We ask at which share of Ge replaced by Si the volume per atom of BaAlGeH (P3m1) reaches 20.415 Å³ within 0.020 Å³, and answer this with PBEsol calculations in VASP. We compute this quantity only at 0, 33.3, 66.7 and 100 %.

A first calculation at 100 % gives 20.302 Å³. Because the first run sits at an extreme setting and its value falls short of the target, every remaining candidate lies on one side. The next run uses 33.3 % and yields 20.530 Å³. The straight line through the two most recent points crosses the target at roughly 67 %. Running at 66.7 %, as close as the settings allow, gives 20.416 Å³. This run satisfies the tolerance and completes the search.